Among 9 films that contain carbon, the task is to find a crystal whose minimum direct gap is 2.0 eV to within 0.1 eV. The minimum direct gap is calculated with r2SCAN, in GPAW, candidate by candidate.

Below is the mean nearest-neighbour distance of each candidate, taken from earlier calculations.

| candidate | crystal structure | film | mean nearest-neighbour distance (Å) |
|---|---|---|---|
| MgC2(001) | I4/mmm | 16.9 Å | 1.57 |
| SrC2(110) | I4/mmm | 14.6 Å | 1.76 |
| Si3C(11-20) | P3m1 | 8.4 Å | 1.99 |
| SiGe2C(11-20) | P3m1 | 3.5 Å | 1.98 |
| Si2GeC5(010) | Cm | 6.0 Å | 1.63 |
| Ge5C(11-20) | P3m1 | 7.5 Å | 2.21 |
| HfC(0001) | P6_3/mmc | 11.6 Å | 2.22 |
| LiC(100) | Immm | 5.4 Å | 1.71 |
| HfSiC2(11-20) | P3m1 | 8.4 Å | 1.91 |

Earlier results suggest that, within films that contain carbon, the minimum direct gap is mostly smaller where the mean nearest-neighbour distance is larger. This informs the next choice.

1. A first calculation, for HfC(0001), gives 0.5 eV.
2. The result falls short, so a smaller mean nearest-neighbour distance is tried: HfSiC2(11-20), at 1.91 Å, gives 1.5 eV.
3. Drawing a straight line through the last two points gives a mean nearest-neighbour distance of roughly 1.75 Å. Nearest among the rest is SrC2(110) (1.76 Å), yielding 2.3 eV.

Search closed without a match. On the results so far and the rule guiding the search, the wanted crystal should have a mean nearest-neighbour distance between 1.76 Å and 1.91 Å, but none of the untried candidates falls within that range. The nearest result was that of SrC2(110), at 2.3 eV.